The mean nearest-neighbour distance of crystals that contain cadmium and a search for a target value

There are 12 crystals that contain cadmium to choose from, and the one wanted has a mean nearest-neighbour distance of 2.047 Å, to within 0.040 Å. Its mean nearest-neighbour distance is found by calculations with SevenNet-l3i5 in SevenNet 0.13.0, done for one candidate after another.

The mean atomic mass of each candidate is already known and is listed in the table below.

```
candidate    structure  mean atomic mass (u)
NaEuCd2         P4/mmm                 99.94
Mg3CdF8           Amm2                 28.11
MgZnCd4N4       P4/nmm                 59.54
Cd3HgPd3Sn          Pm                121.97
YCd4SbO4        P4/mmm                 72.43
Rb2Cd8As3P3       P2/m                 86.74
Mn2CdTe3         P-3m1                100.85
CdSeO4            Cmcm                 42.56
Mg2ZnCdO4          R3m                 36.30
BeCdSeS           Pmm2                 58.11
MgCd3O4           Cmmm                 53.19
Zn3Cd2O5           R3m                 50.10
```

Previous results for crystals that contain cadmium indicate that the mean nearest-neighbour distance is mostly larger where the mean atomic mass is higher. This relation guided the search. The search starts with Mn2CdTe3, which gives 2.905 Å. The value is too high. The next choice is therefore Zn3Cd2O5, which has a lower mean atomic mass of 50.10 u, and its result is 2.054 Å. This is within the tolerance of the target, so this crystal is the one that was looked for.